Which of 9 crystals of space group P6/mmm has a density of 4.79 g/cm³, within 0.30 g/cm³? We calculate the density candidate by candidate with PBE in the unnamed code. The following table gives the known mean atomic mass of each candidate:

| candidate | mean atomic mass (u) |
|---|---|
| SnCl | 77.1 |
| Be4Se3 | 39.0 |
| W3Si2 | 121.5 |
| Mg3TeSe2 | 59.7 |
| RuC5 | 26.9 |
| Sc2AgAu3 | 131.4 |
| ZnBe2O3 | 21.9 |
| AlIn2As2P | 72.9 |
| TlSe2 | 120.8 |

Among crystals of space group P6/mmm, a higher mean atomic mass mostly goes with a higher density, according to earlier results. We use this to pick the next candidate.

We start with TlSe2. The calculation gives 6.98 g/cm³. To lower the result, we pick SnCl, whose mean atomic mass is lower at 77.1 u. The calculation gives 4.57 g/cm³. The value meets the target of 4.79 g/cm³ within the tolerance, so this crystal is the one we want.